Search over biaxial strain in the (0001) plane for VCrO3 (R32): the density should come to 4.827 g/cm³ within 0.007 g/cm³. Calculations: MACE-MPA-0, MACE. Runs are limited to -1, 0, +1 and +2 %.

Run 1 at 0 % yields 4.783 g/cm³. The last result is too low, and stretching a crystal usually lowers its density. The next run therefore uses −1 % and gives 4.828 g/cm³. This is within the tolerance, so the search ends.